Let us find, among 10 films that contain zinc, one whose electron affinity is 4.204 eV within 0.050 eV. We calculate the candidates one by one with PBEsol+D3(BJ) in SIESTA. Keep in mind that the geometries come from an earlier relaxation with PBE. From earlier calculations we already know the band gap of every candidate:

| candidate | crystal structure | film | band gap (eV) |
|---|---|---|---|
| Zn5TeSeS3(100) | Imm2 | 8.0 Å | 1.6 |
| ZnSiN2(11-20) | R3m | 9.3 Å | 1.2 |
| Zn3GeO4(11-20) | R3m | 8.5 Å | 1.0 |
| ZnS(11-20) | R3m | 9.6 Å | 2.7 |
| MgZn3O4(11-20) | P3m1 | 8.2 Å | 1.8 |
| Zn3HgS4(010) | Cm | 7.9 Å | 2.2 |
| MgZn3Se2S2(11-20) | P3m1 | 4.0 Å | 3.2 |
| MgZn2CdO4(11-20) | P3m1 | 8.4 Å | 1.4 |
| Zn3Se2S(11-20) | P3m1 | 8.0 Å | 2.2 |
| Mg2ZnO3(010) | Immm | 8.5 Å | 2.6 |

Earlier results for films that contain zinc show that those with a larger band gap mostly have a smaller electron affinity. We use this to guide the choice.

Our first calculation is for Mg2ZnO3(010), and it gives an electron affinity of 2.381 eV. This is too low, so a crystal with a smaller band gap is chosen next: Zn3GeO4(11-20), with a band gap of 1.0 eV. It gives 4.487 eV. The last two results define a straight line that meets the target at a band gap of around 1.2 eV. The nearest remaining crystal is ZnSiN2(11-20) (1.2 eV), which gives 4.236 eV. This crystal meets the target, and we have found it after three runs.